# Density of HfSi3Ge2N8 (Pm) as a function of biaxial strain in the (100) plane

The question addressed here is at which biaxial strain in the (100) plane the density of HfSi3Ge2N8 (Pm) comes to 5.03 g/cm³, allowing a deviation of 0.01 g/cm³. Calculations with MACE-MPA-0, run in MACE, are used to answer it. Runs can be carried out at -0.8, 0, +0.8 and +1.6 % and at no other settings.

The first run, at 0 %, gives 5.07 g/cm³.

The result up to here was too high. Given that stretching a crystal usually lowers its density, the appropriate next setting was +1.6 %, and it gave 4.99 g/cm³.

A straight line through the last two runs reaches the target at about +0.80 %. The nearest available setting is +0.8 %, and the run there gives 5.03 g/cm³.

With this the search was complete, since the result is within the tolerance.

The runs described above are summarised in the table that follows, listed in the order in which they were run.

```json
[
  {"strain (%)": 0, "density (g/cm³)": 5.07},
  {"strain (%)": 1.6, "density (g/cm³)": 4.99},
  {"strain (%)": 0.8, "density (g/cm³)": 5.03}
]
```